**Finding the share of S replaced by Se that gives HfSnS4 (single layer) the wanted lattice parameter a**

The aim is to find the share of S replaced by Se at which HfSnS4 (single layer) reaches a lattice parameter a of 3.72 Å, to within 0.01 Å. We use PBEsol calculations, run in SIESTA. Calculations are only available at the following settings: 0, 25, 50, 75 and 100 %.

We start at 50 %, which gives 3.68 Å. We are below the target but do not yet know which way to go, so we also run at 25 %. That gives 3.65 Å. A straight line through the last two runs reaches the target at about 83 %. The nearest available setting is 75 %, which gives 3.72 Å. That falls within the tolerance, which finishes the search after three runs.